Screening of gallium-doped crystals for a given maximum gap near the Fermi level

Among 17 gallium-doped crystals, we searched for one with a maximum gap near the Fermi level of 3.089 eV to within 0.200 eV. Each candidate was calculated in turn with r2SCAN as implemented in the unnamed code. For each candidate, the change in volume per atom has been calculated previously. The values are collected below.

| candidate | crystal structure | defect | change in volume (%) |
|---|---|---|---|
| Cu2GeO4 | I4_1/amd | Ga-doped, cell of 28 atoms | −0.17 |
| SiGeO4 | Cmmm | Ga-doped, cell of 48 atoms | 1.72 |
| CuSbS2 | Pnma | Ga-doped, cell of 32 atoms | −0.32 |
| MnSiN2 | Pna2_1 | Ga-doped, cell of 32 atoms | 0.85 |
| ZrHfSi2O8 | I-4m2 | Ga-doped, cell of 48 atoms | 1.51 |
| CdSe | zinc blende | Ga-doped, cell of 32 atoms | −0.18 |
| CdTe | wurtzite | Ga-doped, cell of 36 atoms | 0.02 |
| Mg2GeO4 | spinel | Ga-doped, cell of 56 atoms | 0.56 |
| SrSiO3 | C2/c | Ga-doped, cell of 30 atoms | 1.90 |
| Mg3Zn2O5 | Immm | Ga-doped, cell of 50 atoms | 1.14 |
| Zn7TeSe2S4 | R3m | Ga-doped, cell of 42 atoms | 1.07 |
| ZnAg2SiO4 | Pc | Ga-doped, cell of 32 atoms | 0.59 |
| Ge2SnTe2Se | Cm | Ga-doped, cell of 24 atoms | −2.41 |
| Al2O3 | R-3c | Ga-doped, cell of 40 atoms | 0.85 |
| BaSnO3 | cubic perovskite | Ga-doped, cell of 40 atoms | −0.88 |
| AgBC4N4 | P-43m | Ga-doped, cell of 40 atoms | 5.36 |
| SiO2 | P3_221 | Ga-doped, cell of 27 atoms | 3.43 |

The search is guided by a trend seen in earlier results for gallium-doped crystals. In these, a larger change in volume per atom is mostly accompanied by a larger maximum gap near the Fermi level. We started with Ga-doped CuSbS2, which gave 0.941 eV. Since the value was below the target, we chose a crystal with a larger change in volume per atom. The choice was Ga-doped ZrHfSi2O8, at 1.51 %, which gave 5.218 eV. A linear estimate from the last two results places the target near a change in volume per atom of 0.60 %. The closest remaining candidate is Ga-doped ZnAg2SiO4 (0.59 %), which gave 0.983 eV. Drawing a straight line through the last two results gives a change in volume per atom of about 1.05 % for the target. We chose Ga-doped Zn7TeSe2S4, at 1.07 %, and obtained 0.462 eV. Contrary to the rule of thumb, Ga-doped Zn7TeSe2S4 moved the result away from the target. Factors other than the change in volume per atom must also play a part. Since the value was below the target, we chose a crystal with a larger change in volume per atom. The choice was Ga-doped Mg3Zn2O5, at 1.14 %, which gave 3.223 eV. It is therefore the crystal that was looked for. The search required five runs.